At which pressure does the minimum direct gap of Si7Ge (Amm2) reach 0.514 eV, within 0.006 eV? We answer this with PBEsol calculations in GPAW 26.7.0. Keep in mind that runs can be done at 0, 1.5, 3, 4.5 and 6 GPa and nowhere in between.

A first run at 0 GPa gives 0.524 eV.

The first result, taken at an end of the range, was too high. That leaves settings on one side only, so we go on with 1.5 GPa, which yields 0.496 eV.

Here the search ends without a match. The results for 0 GPa and 1.5 GPa bracket 0.514 eV, but neither is close enough. The best available is 0 GPa, giving 0.524 eV. Straight-line interpolation puts the target at about 0.5 GPa.